Goal: an ionisation energy of 6.6 eV, with a tolerance of 0.1 eV. Candidates: 11 films with (11-20) faces that contain sulfur. Method: HSE06 in VASP, one crystal per run. These calculations used structures already relaxed with PBEsol. Candidates and their band gap, from earlier calculations:

| candidate | crystal structure | film | band gap (eV) |
|---|---|---|---|
| MgSnCS(11-20) | R3m | 3.8 Å | 1.6 |
| Ge3TeSeS(11-20) | P3m1 | 4.0 Å | 1.5 |
| Sn2PbS3(11-20) | P-3m1 | 4.1 Å | 2.1 |
| MgCdTeS(11-20) | R3m | 4.3 Å | 3.5 |
| AgBiS2(11-20) | R-3m | 8.3 Å | 2.5 |
| CdHgTeS(11-20) | P3m1 | 6.6 Å | 2.2 |
| CdPb3S4(11-20) | R-3m | 6.1 Å | 0.9 |
| Zn2Hg2SeS3(11-20) | – | 8 Å, Se at the surface | 2.4 |
| MgZn2S3(11-20) | P3m1 | 3.9 Å | 4.1 |
| Zn2TeS(11-20) | P3m1 | 6.1 Å | 3.0 |
| Zn3Cd2Se2S3(11-20) | R3m | 8.0 Å | 3.1 |

Earlier results for films with (11-20) faces that contain sulfur show that a larger band gap mostly goes with a higher ionisation energy. This guides the choice. To begin, CdPb3S4(11-20) was calculated. It gives 5.1 eV. Below target, so Zn3Cd2Se2S3(11-20) is chosen for its larger band gap of 3.1 eV. It yields 6.6 eV. With this result, the crystal sought is identified.